This section determines, by calculation with PBEsol in GPAW 26.7.0, the strain along [11-20] under uniaxial stress that gives AlBP2 (R3m) a basal-plane lattice thermal conductivity at 300 K of 63.6 W/(m K) to within 0.6 W/(m K). At settings other than -1, 0, +1 and +2 %, no runs could be done.

A first run is made at 0 %. It gives 61.8 W/(m K). This value is too low. Since a single run does not indicate in which direction to proceed, a second run is made at +2 %. It gives 52.3 W/(m K). Since the result departed from the target, the direction is reversed and the next run is at -1 %. It yields 63.7 W/(m K). This result is close enough to the target of 63.6 W/(m K), so the search stops here, after three runs in total.